Tuning the density of NbCo6W (P4/mmm) through the biaxial strain in the (001) plane

At which biaxial strain in the (001) plane does the density of NbCo6W (P4/mmm) reach 11.079 g/cm³, within 0.020 g/cm³? We answer this with PET-MAD-S 1.6 calculations in UPET 0.3.1. The choice is restricted to the settings 0, +1.2, +2.4 and +3.6 %, since runs are possible at these values only.

At 0 %, the starting point, the result is 11.383 g/cm³.

So far the value is too high. Since stretching a crystal usually lowers its density, the next run moves to the side that this points to, with +2.4 %, and gives 11.086 g/cm³.

This meets the tolerance, and the search ends here, having taken two runs in total.